### Which of the crystals that contain magnesium has the band gap we are after?

The search is for one of 11 crystals that contain magnesium with a band gap of 4.155 eV, give or take 0.300 eV. Each candidate is calculated in turn with G0W0@PBEsol in VASP. The atomic positions and cell shapes come from an earlier relaxation with PBEsol.

What we already know is the mean atomic mass of each crystal:

| candidate | mean atomic mass (u) |
|---|---|
| MgTi2GeO6 (R3) | 28.87 |
| MgSiO3 (R3c) | 20.08 |
| LiMgAlF6 (P312) | 19.14 |
| Mg3ZnO4 (P3m1) | 25.29 |
| MgMoN2 (P6_3/mmc) | 37.07 |
| Mg3As2 (P-3m1) | 44.55 |
| MgZn2CdO4 (P3m1) | 41.43 |
| Mg3AsP (P3m1) | 35.76 |
| MgZnTeSe (Pmm2) | 74.06 |
| MgC2 (C2/c) | 16.11 |
| CaMg3O4 (Pm-3m) | 22.12 |

The choice is guided by a pattern seen earlier in crystals that contain magnesium. Those whose mean atomic mass is higher mostly have a smaller band gap.

Mg3AsP goes first, and its band gap comes out at 1.524 eV.

That is too low, so the next pick has a lower mean atomic mass: CaMg3O4, at 22.12 u. It gives 5.815 eV.

Drawing a straight line through the last two points suggests a mean atomic mass of roughly 27.40 u. The nearest remaining candidate is MgTi2GeO6 (28.87 u), which gives 2.666 eV.

A linear estimate from the last two results points to a mean atomic mass near 25.68 u. Of those still untested, Mg3ZnO4 is closest at 25.29 u, and it comes out at 4.148 eV.

This is the crystal we were looking for.